## Screening crystals that contain calcium for a target Young's modulus

Among 10 crystals that contain calcium, we search for one with a Young's modulus of 74 GPa within 10 GPa, calculating each candidate separately with LDA in GPAW. For each candidate, the volume per atom from earlier calculations is listed here.

```
candidate,structure,volume per atom (Å³)
BaCaPt3O8,R3m,13.73
NaCaP,P-62m,21.34
CaAgTeF,P4/nmm,19.19
Ca2NbAlO6,Fm-3m,10.87
SrCaRu4P4,Cmmm,16.08
CaGeO3,cubic perovskite,10.23
Ca3PCl3,Pm-3m,24.29
CaTaNO2,P4/mmm,12.36
CaTe,zinc blende,41.47
Ca3BiN,Pm-3m,21.98
```

Here we rely on earlier results for crystals that contain calcium, in which a larger volume per atom mostly goes together with a lower Young's modulus. A first calculation on Ca2NbAlO6 returns 290 GPa. Too high, then. Next is Ca3PCl3, whose volume per atom of 24.29 Å³ is larger, and it yields 78 GPa. That result matches the target of 74 GPa, and the search stops after two runs.